## Finding a target static permittivity among crystals that contain silicon

The aim was to find, among 9 crystals that contain silicon, one whose static permittivity is 14.0 to within 0.6. I used PBEsol in VASP 6.6.1 and calculated one candidate at a time. The table below lists the minimum direct gap of each candidate, taken from earlier calculations.

| candidate | structure | minimum direct gap (eV) |
|---|---|---|
| Si3N4 | P31c | 4.605 |
| ZrSiO4 | P4/nbm | 3.517 |
| SiSn3O8 | R-3 | 1.358 |
| Sc2TiSiO7 | Cm | 4.173 |
| LaTaSi2O8 | I-4m2 | 3.161 |
| SnSiO4 | C222_1 | 2.981 |
| ZrSiO4 | I4_1/a | 4.372 |
| TiSi2SnO8 | Immm | 1.912 |
| SiO2 | Ama2 | 5.668 |

For crystals that contain silicon, earlier results indicate that a larger minimum direct gap mostly goes with a smaller value of static permittivity, and I chose the candidates with this in mind.

For the first candidate, SnSiO4, the static permittivity is 5.5. Too low, so I looked for a smaller minimum direct gap and took SiSn3O8 (1.358 eV). The result is 26.9. A straight line through the last two results puts the target at a minimum direct gap of about 2.336 eV. Of the remaining candidates, TiSi2SnO8 comes closest (1.912 eV), and it gives 21.3. After three runs, the search ends without a match. From the results so far and the rule that guided the search, I expected the wanted crystal to have a minimum direct gap between 1.912 eV and 2.981 eV, but none of the untried candidates falls in that range. The closest result was that of TiSi2SnO8, at 21.3.